Among 10 sheets that contain arsenic, one with an energy above the bulk of 0.525 J/m², within 0.020 J/m², was searched for by calculating candidates one by one with SevenNet-0+D3(BJ) in SevenNet.

Below, the candidates are listed together with their mean nearest-neighbour distance, taken from earlier calculations.

```
candidate,form,mean nearest-neighbour distance (Å)
NaBiAsBr,3 layers,2.779
GeAsSe,single layer,2.411
SbAsO4,2 layers,1.772
SbAsI6,2 layers,2.820
SiPbAs2,2 layers,2.453
Si3Ge3As2P4,2 layers,2.317
As2Se3,3 layers,2.488
AsPO4,2 layers,1.596
As2S3,2 layers,2.315
LuTlAsCl,single layer,2.831
```

The choice of the next candidate was based on earlier results for sheets that contain arsenic, in which a larger mean nearest-neighbour distance mostly accompanies a lower energy above the bulk. For GeAsSe, the first candidate, the calculated energy above the bulk is 0.350 J/m². Being too low, the value calls for a smaller mean nearest-neighbour distance. For As2S3, with 2.315 Å, the result is 0.456 J/m². The result falls short of the target. Moving to a smaller mean nearest-neighbour distance, we calculated SbAsO4 (1.772 Å) and obtained 0.526 J/m². At 0.526 J/m², SbAsO4 satisfies the condition.